Search for the pressure that gives SnPbBi2 (R3m) a target lattice parameter a

The question is at which pressure the lattice parameter a of SnPbBi2 (R3m) reaches 4.1576 Å, within 0.0200 Å. Calculations with LDA in GPAW answer it. No runs can be made at settings other than 0, 2, 4 and 6 GPa.

A first run at 0 GPa gives 4.2799 Å.

Status: the value is too high. Known relation: pressure usually shortens the lattice parameters. Next setting: 4 GPa. Result: 4.1288 Å.

The target lies between the results at 0 GPa and 4 GPa. The next run is at 2 GPa, between the two. It gives 4.2054 Å.

The search ends without a match. The target, 4.1576 Å, falls between the results for 2 GPa and 4 GPa. These two settings are adjacent. Neither lies within the tolerance. The best result is 4.1288 Å, obtained with 4 GPa. Interpolating linearly gives about 3.2 GPa.

The table below lists all runs described above, in the order in which they were made.

| pressure (GPa) | a (Å) |
|---|---|
| 0 | 4.2799 |
| 4 | 4.1288 |
| 2 | 4.2054 |